## Matching a required band gap within a set of crystals of space group R-3m that contain sulfur

Out of 8 crystals of space group R-3m that contain sulfur, the search looks for one with a band gap of 1.60 eV ± 0.06 eV. Each candidate is calculated in turn with LDA in CP2K. Before the present calculations, each structure was relaxed with PBEsol.

The following table gives the known mean atomic mass for all candidates.

```
candidate   mean atomic mass (u)
InTlS2                        96
Pb5Se2S3                     129
MnS                           43
NaInS2                        50
Pb5Te2S3                     139
ZnPb6S7                      109
Rb2CdSeSO6                    45
Co3Ge2S2                      55
```

Among crystals of space group R-3m that contain sulfur, a higher mean atomic mass has mostly gone with a smaller band gap in earlier results, and the search uses this as a guide. The first calculation, for InTlS2, yields 0.27 eV. Since the result is below target, NaInS2 is chosen for its lower mean atomic mass of 50 u. It gives 1.62 eV. With this result the target of 1.60 eV is met within the tolerance, and this crystal is therefore the answer.